We want a crystal with a mean nearest-neighbour distance of 2.04 Å, within 0.02 Å, from a list of 11 crystals that contain oxygen. Method: MACE-MPA-0, program: MACE, one candidate per run. Here is the mean atomic mass for every candidate, known before the search:

| candidate | structure | mean atomic mass (u) |
|---|---|---|
| Mg3CdSiSnO8 | R3m | 33 |
| MgZn4O5 | Cm | 37 |
| CuGeO2 | P4/nmm | 42 |
| La2ZnSnO6 | R-3 | 56 |
| HfSeO | half-Heusler | 91 |
| BaLaPbPO6 | F-43m | 61 |
| TiPbTeO2 | P4/mmm | 83 |
| ZrTiGe2O8 | P2 | 34 |
| K2Si2O5 | I4_1/a | 24 |
| KLiNb2O6 | R3 | 33 |
| SrCaNb2O6 | Pmm2 | 41 |

Earlier work on crystals that contain oxygen suggests a rule of thumb: where the mean atomic mass is higher, the mean nearest-neighbour distance is mostly larger too. We follow it here.

Starting with La2ZnSnO6: 2.14 Å. Too high, so we chose CuGeO2, with a lower mean atomic mass of 42 u. It gives 2.04 Å. That settles it: this is the crystal we were looking for.